This entry seeks the biaxial strain in the (0001) plane at which HfS2 (CdI2 type) has an in-plane stress of -4.53 GPa. A deviation of 0.60 GPa is accepted. The runs use PBE+D3(BJ) in GPAW. Only the settings -3, -1.5, +1.5 and +3 % are available for runs.

Run one is at +3 %. It gives 4.55 GPa. It is known that more stretching needs more tensile stress. The value reached so far is too high. The next run therefore uses +1.5 %. Its result is 2.41 GPa.

A linear estimate from the last two runs puts the target near -3.4 %. The run is made at -3 %, the closest setting. The result is -5.72 GPa. The runs at -3 % and +1.5 % lie on either side of the target. A run at -1.5 %, in between, gives -2.70 GPa. The settings -3 % and -1.5 % are neighbours among those available. The target of -4.53 GPa lies between their results. Neither result is within the tolerance. The closer of the two is -3 %, with -5.72 GPa. A straight line between the two results reaches the target at about -2.4 %.